Target in-plane stress for Ti2SnPbO6 (P4mm): search over biaxial strain in the (110) plane

The aim is to find the biaxial strain in the (110) plane at which the in-plane stress of Ti2SnPbO6 (P4mm) reaches 1.1 GPa, within 0.2 GPa. This is determined by calculations with PBEsol in VASP. Calculations are available only at the following settings: -1.5, -0.75, +0.75 and +1.5 %.

Run 1 is made at -1.5 % and gives -2.2 GPa. It is known that more stretching needs more tensile stress. As the value was too low, the search moved to +0.75 %, and the result was 1.0 GPa. The deviation from the target is within the tolerance. The search therefore ends.